# Selecting from crystals that contain molybdenum by volume per atom

Among 12 crystals that contain molybdenum, I searched for one whose volume per atom is 23.9 Å³ to within 0.5 Å³. Each candidate was calculated separately with LDA in SIESTA.

The candidates and their known mean atomic mass are as follows.

| candidate | mean atomic mass (u) |
|---|---|
| W2MoS6 (P3m1) | 72.89 |
| Ti2Mo2Te7Se (P3m1) | 104.98 |
| BaMoO3 (cubic perovskite) | 56.26 |
| WMoSi2Ge2 (Aem2) | 80.20 |
| MoO3 (P2_1/m) | 35.99 |
| Mo2Se3S (C2/m) | 76.81 |
| ZrTi2MoC4 (C2/m) | 41.37 |
| Al5CuWMo (P4/mmm) | 59.78 |
| VW2MoS8 (Pmm2) | 64.25 |
| VWMo2SO7 (Cm) | 47.56 |
| Mo4Te7Se (P3m1) | 113.00 |
| MoP (Pnma) | 63.46 |

Earlier results for crystals that contain molybdenum show that those with a higher mean atomic mass mostly have a larger volume per atom. I use this to guide the choice.

I began with MoO3, whose volume per atom I calculated as 11.8 Å³.

To bring the value up, I picked Ti2Mo2Te7Se, with a higher mean atomic mass (104.98 u), and got 24.3 Å³.

This crystal is the one I was looking for.